To find the pressure at which Si2Ge (Imma) has a lattice parameter b of 11.64 Å (within 0.01 Å), I did a series of PBEsol runs with GPAW 26.7.0. We can run at 0, 1.5, 3, 4.5 and 6 GPa, but not at anything in between or beyond those.

I started at 0 GPa, which gave 11.71 Å. Because pressure usually shortens the lattice parameters, a value that is too high tells you which side of the range to search. I therefore went to 3 GPa and got 11.58 Å. Going by a straight line through the two most recent runs, the target should lie near 1.6 GPa. I used the nearest available setting, 1.5 GPa, which gave 11.64 Å. That falls within the tolerance, so no further runs were needed.